## ZnCd4Te5 (Imm2): finding the biaxial strain in the (001) plane that gives a chosen density

For ZnCd4Te5 (Imm2) I wanted the biaxial strain in the (001) plane at which the density reaches 6.04 g/cm³, within 0.01 g/cm³. I searched for it with bond-order calculations in LAMMPS. The settings are limited to -3, -2, -1 and 0 %, so any run has to use one of them.

The first run, at 0 %, gave 5.87 g/cm³. The value so far is too low. Since stretching a crystal usually lowers its density, I moved to −2 %, which gave 5.98 g/cm³. The last two runs put the target at about −3.1 % on a straight line. At −3 %, the nearest available setting, I got 6.04 g/cm³. Since this lies within the tolerance, no further runs were needed. The search took three runs in total.